**Finding the strain along [111] under uniaxial stress at which BAs (zinc blende) reaches a target band gap**

To answer at which strain along [111] under uniaxial stress the band gap of BAs (zinc blende) reaches 1.066 eV within 0.009 eV, runs with PBEsol in Quantum ESPRESSO are carried out. Within this work, runs are possible at 0, +1.5, +3 and +4.5 % and at no other settings.

The first run, at +1.5 %, gives 1.048 eV. The value is too low. Which way to move is not yet known from one run, so +4.5 % is tried next and gives 0.929 eV. The direction of the last step was wrong, and 0 %, on the opposite side, is tried next. The result is 1.091 eV. Between the neighbouring settings 0 % and +1.5 %, the results bracket the target of 1.066 eV without either falling inside the tolerance. The search therefore finds no suitable setting. Closest is +1.5 %, which gives 1.048 eV, and a straight line between the two results meets the target at about +0.9 %.